# Tuning the ionisation energy of ZnSe (zinc blende) through the thickness of a film with (110) faces

The aim is to find the thickness of a film with (110) faces at which the ionisation energy of ZnSe (zinc blende) reaches 5.68 eV, within 0.01 eV. Calculations with PBE in GPAW 26.7.0 are used to answer this. Runs can be performed at 4.1, 8.1, 12.2 and 16.2 Å, and at no settings in between.

Starting from 12.2 Å, the first result is 5.70 eV.

The value is above the target. Since one run alone does not indicate the direction, a second calculation follows at 4.1 Å, yielding 5.83 eV.

The last step went the wrong way, so the next run is at 16.2 Å, on the other side. It gives 5.68 eV.

The value is close enough to the target, and the search ends after three runs.